This search looks for the pressure at which the lattice parameter a of NaBr (rock salt) comes to 5.816 Å, within 0.020 Å, using r2SCAN in VASP. For this question, the workflow performs runs at 0, 1.5, 3 and 6 GPa and at no intermediate setting.

A first run at 0 GPa returns 5.932 Å.

The current result is too high, and pressure usually shortens the lattice parameters. The next run therefore uses 3 GPa and yields 5.729 Å.

A linear estimate from the last two runs puts the target near 1.7 GPa. We run at 1.5 GPa, the closest available setting, and obtain 5.817 Å.

The result matches the target of 5.816 Å within the tolerance, and the search stops after three runs.